At which biaxial strain in the (0001) plane does MoN (P6_3/mmc) have a volume per atom of 10.09 Å³, within 0.02 Å³? To be answered by MACE-MPA-0 calculations in MACE. Runs are available only at -1, 0, +1 and +2 %.

Run 1, at 0 %: 9.94 Å³.

+1 % was chosen next because stretching a crystal usually gives it more volume and the value so far is too low. It gives 10.08 Å³. That meets the tolerance. No further runs needed.